### Dependence of the mean nearest-neighbour distance of La2CuPdSb4 (P-4m2) on shear strain between [110] and [001]

At which shear strain between [110] and [001] does the mean nearest-neighbour distance of La2CuPdSb4 (P-4m2) come to 2.905 Å, within 0.002 Å? This is determined from PET-MAD-S 1.6 calculations carried out in UPET. The available runs are restricted to 0, +1.5, +3 and +4.5 %, and no intermediate settings can be computed.

A first calculation at 0 % gives 2.951 Å.
The search began at an extreme of the available settings. The value obtained there was too high, which leaves only settings on one side. Of these, +3 % is taken next and gives 2.915 Å.
A straight line through the last two runs reaches the target at about +3.8 %. The nearest available setting, +4.5 %, gives 2.904 Å.
Since this is within the tolerance, the search terminates here, having required three runs.